Among 10 films that contain gallium, I searched for one whose ionisation energy is 5.265 eV to within 0.030 eV. Each candidate was calculated separately with HSEsol in VASP. Structural relaxation was done separately, with PBEsol, before these runs. From earlier calculations I already have the band gap for every candidate, as shown in the following table.

```json
[
  {"candidate": "GaCuSe2(110)", "crystal structure": "I-42d", "film": "5.9 Å", "band gap (eV)": 1.391},
  {"candidate": "AlGaPN(11-20)", "crystal structure": "P3m1", "film": "3.5 Å", "band gap (eV)": 3.314},
  {"candidate": "GaAs(110)", "crystal structure": "zinc blende", "film": "12.1 Å", "band gap (eV)": 1.486},
  {"candidate": "Sc2Ga3N5(110)", "crystal structure": "–", "film": "8 Å, Sc at the surface", "band gap (eV)": 1.526},
  {"candidate": "AlGaCu2O4(001)", "crystal structure": "Pnnm", "film": "7.3 Å", "band gap (eV)": 2.442},
  {"candidate": "Ga3SbAs2(11-20)", "crystal structure": "P3m1", "film": "8.3 Å", "band gap (eV)": 1.394},
  {"candidate": "Ga2AsP(11-20)", "crystal structure": "R3m", "film": "3.9 Å", "band gap (eV)": 2.354},
  {"candidate": "AlGa2SbAs2(010)", "crystal structure": "Imm2", "film": "6.2 Å", "band gap (eV)": 0.470},
  {"candidate": "GaInBP3(11-20)", "crystal structure": "P3m1", "film": "3.7 Å", "band gap (eV)": 2.344},
  {"candidate": "AlGa3InAs5(010)", "crystal structure": "Imm2", "film": "8.1 Å", "band gap (eV)": 1.541}
]
```

To choose among the candidates, I rely on earlier results for films that contain gallium, which show that those with a larger band gap mostly have a higher ionisation energy. I began with Ga2AsP(11-20), whose ionisation energy I calculated as 5.865 eV. The result is above the target. Next came AlGa3InAs5(010), with a smaller band gap of 1.541 eV, which gave 5.403 eV. A straight line through the last two results puts the target at a band gap of about 1.298 eV. Of the remaining candidates, GaCuSe2(110) comes nearest (1.391 eV), and it gave 6.084 eV. For GaCuSe2(110) the value moved the wrong way, so the band gap is only a rough guide. The search continued. Since the value exceeds the target, I took AlGa2SbAs2(010), whose band gap is smaller at 0.470 eV. The result was 5.245 eV. This crystal is the one I was looking for.